## BN (P6_3/mmc): finding the shear strain between [0001] and [1-100] that gives a chosen minimum direct gap

For BN (P6_3/mmc), the minimum direct gap depends on the shear strain between [0001] and [1-100]. Runs with r2SCAN+rVV10 in the unnamed code are used to find where it equals 5.040 eV, within 0.007 eV. Calculations can be run only at the settings 0, +1.5, +3 and +4.5 %.

The search starts at 0 %, where the value is 5.179 eV. The opening run sat at one end of the range of settings. Its value is too high. This leaves only the settings on one side. The search continues with +3 %, which yields 5.124 eV. The target is still ahead. The next setting, +4.5 %, gives 5.041 eV. This value is close enough to the target of 5.040 eV. No further run is needed.